### Tuning the mean nearest-neighbour distance of BiSbO4 (Cmmm) by means of the biaxial strain in the (001) plane

For BiSbO4 (Cmmm), we look for the biaxial strain in the (001) plane giving a mean nearest-neighbour distance of 2.060 Å, accepting results within 0.001 Å. The calculations use PBEsol in VASP 6.6.1. No intermediate settings are available, as runs are limited to -1.6, -0.8, 0, +0.8 and +1.6 %.

The first run, at 0 %, gives 2.055 Å.

Because stretching a crystal usually moves its atoms apart and the current value is too low, the workflow selects +0.8 % as the next setting. It returns 2.060 Å. This meets the target of 2.060 Å within the tolerance, which concludes the search.